# Finding a crystal with the wanted volume per atom among crystals that contain aluminium

The aim is to find, among 12 crystals that contain aluminium, one whose volume per atom is 29.72 Å³ to within 0.70 Å³. Each candidate is calculated in turn with rev-vdW-DF2, using CP2K.

We already have the mean atomic mass for all candidates, as listed below.

| candidate | mean atomic mass (u) |
|---|---|
| NbAlTe2Se2 (P-6m2) | 89 |
| Ti3Ta3Al2C4 (P-3m1) | 66 |
| AlN (P-6m2) | 20 |
| Al2Cu5Ag (R-3m) | 60 |
| Al3InSb3N (R3m) | 72 |
| YSc2Al2N5 (C2/m) | 30 |
| Al3SbAsP (Imm2) | 51 |
| Al2AsP (P-4m2) | 40 |
| Ga3AlAs4 (I-42m) | 67 |
| AlIn4Sb4As (Imm2) | 105 |
| AlSb (zinc blende) | 74 |
| LiAlTe2 (R3m) | 72 |

For crystals that contain aluminium, earlier calculations suggest that the mean atomic mass and the volume per atom tend to rise together: a higher mean atomic mass mostly means a larger volume per atom. That guides which candidate to try.

The search begins with AlIn4Sb4As. Its volume per atom is 33.86 Å³. Being too high, this points towards a lower mean atomic mass. The candidate AlSb, with a mean atomic mass of 74 u, gives 30.21 Å³. This crystal meets the requirement, which finishes the search after two runs.